## Reaching a chosen volume per atom in Si3GeO8 (C2) by adjusting biaxial strain in the (001) plane

At which biaxial strain in the (001) plane does the volume per atom of Si3GeO8 (C2) reach 15.527 Å³, within 0.030 Å³? To answer this, calculations with PBE in VASP 6.6.1 are run at several settings. The settings available for the runs are limited to -1, -0.5, 0, +0.5 and +1 %.

The search opens with a run at -0.5 %, and the result is 15.210 Å³. The result up to this point is too low. It is known that stretching a crystal usually gives it more volume, so the setting has to be shifted accordingly, and with 0 % the calculation gives 15.368 Å³. If the last two results are joined by a straight line, the target falls at about +0.50 %. The closest setting on offer is +0.5 %, which gives 15.519 Å³. This meets the target: at +0.5 % the result is 15.519 Å³, reached after three runs in all.